### Selecting from elemental crystals by minimum direct gap

We search 16 elemental crystals for a minimum direct gap of 1.37 eV, within 0.30 eV, with one rev-vdW-DF2 calculation in VASP per candidate.

Earlier calculations give the following values of mean nearest-neighbour distance for the candidates.

| candidate | structure | mean nearest-neighbour distance (Å) |
|---|---|---|
| O | Cmcm | 1.232 |
| N | Pa-3 | 1.111 |
| O | P3_221 | 1.447 |
| Si | diamond | 2.362 |
| H | Cmce | 0.751 |
| Se | C222_1 | 2.306 |
| H | Cmmm | 0.750 |
| Se | R-3 | 2.445 |
| S | P3_221 | 2.082 |
| Si | P6_3/mmc | 2.357 |
| N | P4_2/mnm | 1.111 |
| S | C222_1 | 1.970 |
| Ge | P4_32_12 | 2.528 |
| C | diamond | 1.545 |
| Se | P2_1/c | 2.377 |
| H | P6_3/mmc | 0.751 |

Since earlier results for elemental crystals show that a larger mean nearest-neighbour distance mostly goes with a smaller minimum direct gap, the choice follows this trend.

First, S (C222_1) is calculated, giving 1.86 eV.

A larger mean nearest-neighbour distance should lower the result, so S (P3_221) (2.082 Å) is calculated next, giving 1.92 eV.

Against the rule of thumb, S (P3_221) moved the result away from the target. The mean nearest-neighbour distance is evidently not the only factor, and the search goes on. Being too high, the result calls for a larger mean nearest-neighbour distance. Se (C222_1), with 2.306 Å, gives 1.26 eV.

This result is within tolerance of the target, so this is the crystal sought.